The number of layers at which the minimum direct gap of Ge2SeS (Pmc2_1) reaches 1.31 eV within 0.02 eV is sought. It is determined by LDA calculations with GPAW. Structures relaxed beforehand with rev-vdW-DF2 were used. Runs are restricted to 1, 2, 3 and 4 layers, and no other settings can be used.

At 2 layers, a value of 1.18 eV is obtained. This is too low, and the direction is not yet known, so a second run is made at 4 layers. It gives 0.86 eV.

The last step went the wrong way, so 1 layer, on the other side, is tried next. It gives 1.32 eV. The target of 1.31 eV is thus met within the tolerance, and the search is concluded after three runs.